Mean nearest-neighbour distance of AlGa4As5 (I-4) as a function of biaxial strain in the (001) plane

The search determines the biaxial strain in the (001) plane at which the mean nearest-neighbour distance of AlGa4As5 (I-4) reaches 2.4679 Å to within 0.0007 Å, using SCAN calculations in GPAW 26.7.0. Values exist only at 0, +0.5, +1 and +1.5 %, with no intermediate settings.

A first calculation at 0 % yields 2.4546 Å. It is known that stretching a crystal usually moves its atoms apart. As the value obtained so far is too low, +1 % is chosen next and yields 2.4635 Å. By a straight line through the two latest runs, the target lies at about +1.49 %, so +1.5 % is next, giving 2.4680 Å. This is within the tolerance of the target, and the search ends.